### Setting the mean nearest-neighbour distance of Nb2SiN3 (P-3m1) by adjusting the biaxial strain in the (0001) plane

I ask at which biaxial strain in the (0001) plane the mean nearest-neighbour distance of Nb2SiN3 (P-3m1) reaches 2.049 Å, within 0.002 Å, and answer this with PBE calculations in VASP 6.6.1. For this question I was limited to -3.6, -2.4, -1.2 and 0 %.

My first run, at −3.6 %, gives 2.039 Å. At this point my result was too low. It is known that stretching a crystal usually moves its atoms apart, so the next setting I chose was −1.2 %, and it yielded 2.061 Å. A straight line through the last two runs reaches the target at about −2.5 %. The nearest available setting is −2.4 %, which gives 2.050 Å. The result agrees with 2.049 Å within the tolerance, which concluded the search. In total I made three runs.

All calculations described above appear in the following table, in the order they were made.

| strain (%) | mean nearest-neighbour distance (Å) |
|---|---|
| −3.6 | 2.039 |
| −1.2 | 2.061 |
| −2.4 | 2.050 |